The question is at which biaxial strain in the (0001) plane the volume per atom of CrC (WC type) reaches 7.95 Å³, within 0.02 Å³. I answered it with MACE-MPA-0 calculations in MACE. The calculations can only be done at -3, -2, -1 and 0 %. Any answer has to come from that set.

The first run, at 0 %, gives 8.18 Å³. The current value is too high, and stretching a crystal usually gives it more volume. That makes -2 % the sensible next step. It gave 7.94 Å³. This one is inside the tolerance, which ends the search. Interpolated between the runs, the setting for exactly 7.95 Å³ is about -1.92 %.